The target is a density of 6.007 g/cm³ for Y2ScInN4 (R3m), within 0.020 g/cm³, and the setting to find is the biaxial strain in the (11-20) plane. The runs used PET-MAD-S 1.6+D3(BJ) in UPET. The available settings for runs are -2.4, -1.2, 0, +1.2 and +2.4 %, and no others.

The first run, at 0 %, gives 6.219 g/cm³. The value so far is too high. Since stretching a crystal usually lowers its density, the next run was +2.4 %, which gave 6.004 g/cm³. This meets the target of 6.007 g/cm³ within the tolerance, and the search stops after two runs.